It is to be determined at which biaxial strain in the (0001) plane the mean nearest-neighbour distance of NbMoSe4 (P-6m2) is 2.5767 Å, with a tolerance of 0.0010 Å. rev-vdW-DF2 calculations in Quantum ESPRESSO are used for this. The choice of setting is confined to -1.5, -0.75, 0, +0.75 and +1.5 %, as runs cannot be performed anywhere else.

A first run was made at 0 %, giving 2.5720 Å.

The value obtained so far is too low. Since stretching a crystal usually moves its atoms apart, the next run is made with +1.5 %, which gives 2.5829 Å.

A straight line through the last two runs reaches the target at about +0.65 %. The nearest available setting, +0.75 %, was run next and gave 2.5773 Å.

This agrees with the target of 2.5767 Å within the tolerance. The search is therefore completed, after three runs.